At which pressure does the lattice parameter c of AgAu4Pd (P-6m2) come to 5.4394 Å, within 0.0060 Å? The question is addressed by calculations with PBEsol, carried out in GPAW. Calculations are available only at 0, 3, 6, 9 and 12 GPa, so the question can be answered only for these settings.

The first run, at 0 GPa, gives 5.5267 Å.
It is known that pressure usually shortens the lattice parameters. With the current value too high, the search therefore continues at 6 GPa, where the result is 5.4649 Å.
Drawing a straight line through the two most recent results puts the target near 8.5 GPa. The closest setting that can be used, 9 GPa, yields 5.4380 Å.
Since the target of 5.4394 Å is met within the tolerance, the search stops here.